Problem: find the strain along [001] under uniaxial stress for which the uniaxial stress of BaF2 (fluorite) is 0.681 GPa, within 0.200 GPa. Method: calculations with PET-OMat-S+D3(BJ), carried out in UPET. Keep in mind that the crystal can be computed at -2.4, -1.2, +1.2 and +2.4 % only.

A first run is made at -2.4 %, and it gives -1.602 GPa.

It is known that more stretching needs more tensile stress. Since the value so far is too low, this points the search toward +1.2 %, and that setting gives 0.819 GPa.

No more runs are needed, since this result is within the tolerance of the target.

If we interpolate between the runs, exactly 0.681 GPa corresponds to about +0.99 %.